**Tuning the in-plane stress of Cd4TeSe3 (P3m1) by biaxial strain in the (0001) plane**

This section searches for the biaxial strain in the (0001) plane that brings the in-plane stress of Cd4TeSe3 (P3m1) to 0.81 GPa, within 0.20 GPa. All runs use PBE in GPAW. The calculations are possible at -2.4, -1.2, +1.2 and +2.4 % and at no other setting.

We begin with a run at -1.2 %, which gives -0.91 GPa.

So far the result is too low. We know that more stretching needs more tensile stress. This points to +2.4 %, which yields 1.67 GPa.

From a linear estimate based on the last two runs, we expect the target near +1.2 %. We run at +1.2 %, the closest available setting, and obtain 0.86 GPa.

Since the value is within the tolerance, the search ends.